At which pressure does the density of Sc2Ge3Te3Se3 (C2/m) reach 5.38 g/cm³, within 0.01 g/cm³? MACE-MPA-0 calculations in MACE 0.3.16 answer this. Only 0, 0.5, 1 and 1.5 GPa are available as settings for the runs.

The search begins at 0 GPa, which gives 5.36 g/cm³. We know that pressure raises the density. With the current value too low, this points to 0.5 GPa, which yields 5.41 g/cm³. No available setting meets the tolerance. The neighbours 0 GPa and 0.5 GPa bracket the target 5.38 g/cm³, and 0 GPa comes closest with 5.36 g/cm³. Linear interpolation between them puts the target at about 0.20 GPa.